For MgO (rock salt), the thickness of a film with (001) faces required to bring the band gap to 3.422 eV, within 0.010 eV, was established by a series of PBEsol calculations with GPAW 26.7.0. The available settings are restricted to 4.2, 6.3, 8.4 and 10.5 Å.

A value of 3.541 eV resulted from the initial run at 6.3 Å. A second run at 10.5 Å was made to determine the direction, since the first value was too high. It yielded 3.681 eV. The result moved away from the target. A run at 4.2 Å, on the other side, gave 3.417 eV. Agreement within the tolerance was thereby reached after three runs, and the search was ended.